**Finding the thickness of a film with (10-10) faces that gives MgO (wurtzite) a target ionisation energy**

The task is to find the thickness of a film with (10-10) faces at which MgO (wurtzite) has an ionisation energy of 5.465 eV, within 0.001 eV. Calculations with MS2 in VASP provide the answer. All calculations use geometries relaxed beforehand with r2SCAN. For this task, you pick your runs from 5.7, 8.6, 11.4 and 14.3 Å and from nothing else.

You start at 8.6 Å and obtain 5.497 eV. The value is above the target. A single run gives no direction, so you try 11.4 Å next and get 5.467 eV.

The direction is right and the step too small. A run at 14.3 Å, further on, gives 5.464 eV. With this result the search is complete.